## Finding a crystal with a wanted maximum zone-centre phonon frequency without LO shift among crystals that contain copper

This search covers 13 crystals that contain copper. The aim is a maximum zone-centre phonon frequency without LO shift of 391.19 cm⁻¹, with a tolerance of 7.00 cm⁻¹, and the maximum zone-centre phonon frequency without LO shift is computed with EAM in LAMMPS for one candidate at a time. We start from the mean nearest-neighbour distance of each candidate, which earlier calculations provide:

\begin{tabular}{lrr}
\hline
candidate & structure & mean nearest-neighbour distance (Å) \\
\hline
CoCu2Ag & P-6m2 & 2.57 \\
Fe3CoCuPd & Amm2 & 2.55 \\
AlCuAgPt & F-43m & 2.68 \\
Co7Cu & Cmm2 & 2.50 \\
TiCu4Pt & F-43m & 2.52 \\
AlCu2Ag & P2/m & 2.73 \\
CoCuAg2 & P-6m2 & 2.72 \\
CoCu2Pt & Pmmm & 2.50 \\
AlCuAg & I4mm & 2.71 \\
Cu4AgPt & Pm & 2.58 \\
Co2CuAg & Cm & 2.56 \\
Co2Cu & I4/mcm & 2.33 \\
CuAg & Pmmn & 2.70 \\
\hline
\end{tabular}

We let earlier results guide the search. For crystals that contain copper, those with a larger mean nearest-neighbour distance have mostly shown a lower maximum zone-centre phonon frequency without LO shift.

We started with Cu4AgPt, which gives 253.82 cm⁻¹.

The result is below the target, which points to a crystal with a smaller mean nearest-neighbour distance. Next is Co2Cu (2.33 Å), giving 391.49 cm⁻¹.

That matches the target of 391.19 cm⁻¹ within the tolerance, and the search ends after two runs.